Exercise: at which share of Hf replaced by Zr does the mean nearest-neighbour distance of Hf3Se2S4 (C2/m) reach 2.564 Å, within 0.001 Å? We answer this with r2SCAN+D3(BJ) calculations in the unnamed code. Consider only 0, 33.3, 66.7 and 100 %, since runs at any other setting are not possible here.

The first run, at 33.3 %, gives 2.566 Å.

Too high. To learn which way to move, a second run follows at 0 %, giving 2.560 Å. The target 2.564 Å is bracketed by the adjacent settings 0 % and 33.3 %, but no setting gives a result within the tolerance. Of the two, 33.3 % is closer, at 2.566 Å. A linear estimate places the target at about 22 %.